### Finding the share of S replaced by Se at which ZrS2 (CdI2 type) reaches a given band gap

At which share of S replaced by Se does the band gap of ZrS2 (CdI2 type) come to 1.229 eV, within 0.050 eV? This is found out here by a series of calculations with GLLB-SC, carried out in GPAW. For the relaxation of the crystal structures, which was done before these calculations, HSE06+D3 had been used. Runs are restricted to a fixed set of settings, namely 0, 16.7, 50, 83.3 and 100 %.

The first run is made at 0 %, and a value of 2.160 eV is obtained. A value that is too high was found at the first setting, which lies at the edge of the available range. All remaining candidates are on one side of it. 16.7 % is therefore chosen, and the result is 1.982 eV. A straight line through the last two runs reaches the target at about 87 %. The nearest setting available is 83.3 %, where 1.231 eV is obtained. The result is close enough to the target, 1.229 eV, and no further runs are needed. In total, three runs were made.